This search concerns Mo4Se3S5 (Cm): which biaxial strain in the (100) plane gives a minimum direct gap of 1.438 eV, within 0.009 eV? Each run is an r2SCAN+rVV10 calculation in VASP 6.6.1. The crystal structures had been relaxed with r2SCAN+D3(BJ) before these calculations. We can only run the calculations at -3.6, -2.4, -1.2 and 0 %.

The first run, at 0 %, gives 1.471 eV. The value from the first run, made at the extreme setting, is too high. With only one direction left, we take -2.4 % next. The result is 1.360 eV.

From the last two runs, a linear estimate points to -0.7 %. Rounding to the nearest available setting, we run at -1.2 % and obtain 1.434 eV. That meets the target: at -1.2 % the value is 1.434 eV. This took three runs.